The aim of this numerical experiment is to find, among 10 crystals of space group P4mm, one whose longitudinal speed of sound is 4.06 km/s within 0.10 km/s. The longitudinal speed of sound is calculated with PBE in VASP, one candidate at a time.

The starting point is the mean nearest-neighbour distance of the candidates, taken from earlier calculations and given in the following table.

\begin{tabular}{lr}
\hline
candidate & mean nearest-neighbour distance (Å) \\
\hline
Cs2Na2PBr & 3.213 \\
Hf3TiCN3 & 2.192 \\
NiPtRu2 & 2.629 \\
K2Na2PBr & 3.030 \\
Ti2SnPbO6 & 1.977 \\
ScAl2GaN4 & 2.022 \\
Ba2TiPbO6 & 2.163 \\
Rb2Na2PBr & 3.113 \\
RbTaO3 & 2.110 \\
AlAgPtIr & 2.683 \\
\hline
\end{tabular}

For crystals of space group P4mm, earlier results indicate that a larger mean nearest-neighbour distance mostly comes with a lower longitudinal speed of sound, so the next candidate is picked accordingly.

We begin with Ti2SnPbO6, and the calculation gives 4.24 km/s.

The result is above the target, so we continue with ScAl2GaN4, a candidate with a larger mean nearest-neighbour distance (2.022 Å), and obtain 9.37 km/s.

For ScAl2GaN4 the result departs from the target instead of approaching it, so the mean nearest-neighbour distance cannot be all that matters. The search goes on from here. Since the result lies above the target, we turn to a crystal with a larger mean nearest-neighbour distance, namely Cs2Na2PBr at 3.213 Å. It gives 2.56 km/s.

From the last two results on a straight line, the target lies at about 2.951 Å in mean nearest-neighbour distance. The run on K2Na2PBr (3.030 Å) gives 3.48 km/s.

The result is below the target, so we continue with AlAgPtIr, a candidate with a smaller mean nearest-neighbour distance (2.683 Å), and obtain 4.10 km/s.

This lies within the tolerance around the target of 4.06 km/s, so this crystal is the one sought, found after five runs.